## Search over pressure for a target maximum zone-centre phonon frequency without LO shift in FeSi (P2_13)

We look for the pressure that gives FeSi (P2_13) a maximum zone-centre phonon frequency without LO shift of 502.7 cm⁻¹, to within 2.0 cm⁻¹, using PBEsol in VASP 6.6.1. The only settings we can calculate are 0, 4, 8 and 12 GPa.

At 4 GPa the calculation returns 493.0 cm⁻¹. Too low so far, and the direction is unclear from a single run. We add a run at 0 GPa: 481.5 cm⁻¹. From the last two runs a straight line gives roughly 7.4 GPa. We take 8 GPa as the nearest setting. Result: 503.9 cm⁻¹. This meets the target of 502.7 cm⁻¹, so no further runs are needed.